At which pressure does GaInTe2 (I222) have a density of 6.37 g/cm³? We accept a deviation of 0.04 g/cm³. The calculations use r2SCAN in GPAW. The available settings are 0, 1, 2, 3 and 4 GPa. No other values can be used.

We start at 0 GPa. The result is 5.94 g/cm³. So far the result is too low. We use a known fact here: pressure raises the density. This points to 1 GPa, which gives 6.17 g/cm³. We draw a straight line through the last two results. It meets the target at about 1.9 GPa. We run at 2 GPa, the closest setting we have, and get 6.38 g/cm³. That meets the target of 6.37 g/cm³. No more runs are needed.